### A search for mean nearest-neighbour distance among crystals that contain germanium

Target: a mean nearest-neighbour distance of 2.067 Å, within 0.020 Å. Candidates: 10 crystals that contain germanium. Method: PET-MAD-S 1.6 in UPET 0.3.1, one calculation per candidate. For every candidate, the mean atomic mass is known in advance, as the table shows.

```
candidate             mean atomic mass (u)
WMoSi3Ge (Pm)                        72.78
ZnBeGeSnP4 (Ama2)                    48.70
TiTaSiGe (Pmn2_1)                    82.38
Ba2MgGe2O7 (P-42_1m)                 46.35
ZrTi2WGe4 (I-4m2)                    82.66
PdIrGe (P4/nmm)                     123.76
Si2GeSn (Pm)                         61.88
ZnGeP2 (R3m)                         49.99
Si5GeC2 (R3m)                        29.63
K2GeBr6 (P4/mnc)                     70.03
```

In earlier results for crystals that contain germanium, a larger mean nearest-neighbour distance mostly came with a higher mean atomic mass, so the mean atomic mass serves as a guide. We start with ZrTi2WGe4. Its mean nearest-neighbour distance comes out at 2.568 Å. That is too high, so a crystal with a lower mean atomic mass is next: Si5GeC2, whose mean atomic mass is 29.63 u. It gives 2.070 Å. With 2.070 Å, the crystal Si5GeC2 meets the target. That took two runs in total.